This section finds the biaxial strain in the (111) plane that gives SrH2 (fluorite) a band gap of 0.455 eV. The tolerance is 0.007 eV. PBEsol calculations in VASP are used. Calculations can be done at -2.4, -1.2, 0, +1.2 and +2.4 % only.

A first calculation at 0 % yields 0.489 eV.

The value is above the target. To find the direction, we run at +2.4 % and get 0.558 eV.

From a straight line through the last two points, the target lies at about −1.2 %. The run at −1.2 % gives 0.452 eV.

This value is within the tolerance of the target. The search took three runs in total.